To pin down the biaxial strain in the (0001) plane at which Si3Ge (R3m) had a strain normal to the plane of -0.4 %, within 0.1 %, a series of PET-OMat-S runs was made in UPET. Only a fixed set of settings was available for the simulations: -2, -1, +1 and +2 %.

The first run, at +2 %, gave -0.7 %. The value so far was too low. Since a crystal that is stretched in a plane usually gets thinner across it, the next run used -1 %, which gave 0.4 %. Fitting a straight line to the last two runs gave an estimate of about +1.2 %. The closest available setting was +1 %, and it yielded -0.4 %. With that, the target of -0.4 % was met, and the search stopped.